We looked for a density of states at the Fermi level of 1.10 states/eV per atom, within 0.02 states/eV per atom, among 8 crystals of space group P-3m1. One candidate at a time was calculated with r2SCAN in VASP. Structural relaxation was carried out earlier with a separate method, PBE. Each candidate is listed below with its known mean atomic mass.

```
candidate  mean atomic mass (u)
HfTiN2                    63.59
CrWSb2                   119.84
HfMoN2                    75.61
HfVN2                     64.36
GdMn2Sb2                 102.13
HfWN2                     97.59
HfRuN2                    76.89
VWSb2                    119.58
```

For crystals of space group P-3m1, earlier results indicate that the density of states at the Fermi level is mostly higher where the mean atomic mass is higher. The choice of candidates follows this trend.

HfRuN2 was calculated first and gave a density of states at the Fermi level of 0.53 states/eV per atom. The last result fell short of the target. We therefore moved to a higher mean atomic mass and calculated VWSb2 (119.58 u), obtaining 1.11 states/eV per atom. It is therefore the crystal that was looked for. The search required two runs.